Which share of Ga replaced by Al brings the volume per atom of Ga2InN3 (Cm) to 12.48 Å³, within 0.04 Å³? Calculations with PBEsol+D3(BJ) in SIESTA 5.4.2 can answer this. Please keep in mind that only 0, 25, 50, 75 and 100 % can be computed. Intermediate settings are not accessible.

At 0 %, the calculation gives 12.64 Å³.

Since the starting point was an extreme setting and the result was too high, the search can only move in one direction. The next candidate is 50 %, and it yields 12.27 Å³.

Drawing a straight line through the two most recent points puts the target near 22 %, so the next run is at 25 %, the closest setting available, and it yields 12.45 Å³.

This lies within the tolerance, so the search ends here.

The full set of runs, in the order in which they were carried out, is given below.

```
share replaced (%)  volume per atom (Å³)
0                                  12.64
50                                 12.27
25                                 12.45
```